The task is to find the biaxial strain in the (001) plane at which Sr2MnFeO6 (P4/mmm) has a density of 5.690 g/cm³, to within 0.008 g/cm³. Calculations with PBEsol, performed in VASP, provide the answer. Each run must use one of the following settings: -0.75, 0, +0.75 and +1.5 %.

Starting at 0 %, the value comes out as 5.804 g/cm³.

The value obtained so far is too high. Since stretching a crystal usually lowers its density, the next run uses +1.5 %, which gives 5.691 g/cm³.

With this value the target of 5.690 g/cm³ is met within the tolerance, and the search is finished.